This search looks through 13 crystals of two elements for a volume per atom of 15.5 Å³, within 0.4 Å³. I ran CHGNet 0.3.0+D3(BJ) calculations in the chgnet package for one candidate after another.

For every candidate, the mean atomic mass was known beforehand. It is listed below.

```
candidate,structure,mean atomic mass (u)
ZnS,R3m,48.72
SnO2,P4_2/nmc,50.24
SnS2,CdI2 type,60.94
MgCl2,CdI2 type,31.74
CO2,P4_2/mnm,14.67
MoS2,R3m,53.36
CuBr,wurtzite,71.72
CdTe,zinc blende,120.00
ZnTe,P6_222,96.49
ZrS2,CdI2 type,51.78
Al2Se3,C2/m,58.18
WSe2,P6_3/mmc,113.93
ZnS,wurtzite,48.72
```

Earlier results for crystals of two elements link the two properties: a higher mean atomic mass mostly means a larger volume per atom. I pick the candidate accordingly.

Starting candidate: ZnTe, result 25.5 Å³.

The result is above the target. Next came MgCl2, with a lower mean atomic mass of 31.74 u, which gave 22.3 Å³.

To bring the value down, I picked CO2, with a lower mean atomic mass (14.67 u), and got 15.7 Å³.

This crystal is the one I was looking for.